Which of 8 crystals that contain indium has a formation energy of -1.071 eV/atom, within 0.030 eV/atom? The formation energy is calculated with rSCAN in VASP, one candidate at a time.

The volume per atom of the candidates, from earlier calculations, is as follows.

```
candidate          volume per atom (Å³)
YInN2 (P4/mmm)                     13.7
InBP2 (P-4m2)                      17.8
YIn2N3 (P-3m1)                     13.3
Al2InAs2N (I-4m2)                  19.1
In2CO3 (P6_3/mcm)                  15.8
In4As3P (Cm)                       27.7
LaInO3 (P3m1)                      14.5
AlInP2 (P3m1)                      22.9
```

In crystals that contain indium, as earlier results show, the formation energy is mostly higher where the volume per atom is larger. This points to which candidate to take.

First, Al2InAs2N is calculated. The result is -0.495 eV/atom.

Since the value is too high, we choose In2CO3, whose volume per atom is smaller, at 15.8 Å³. Its result is -1.060 eV/atom.

This is the crystal we were looking for, so the search ends here.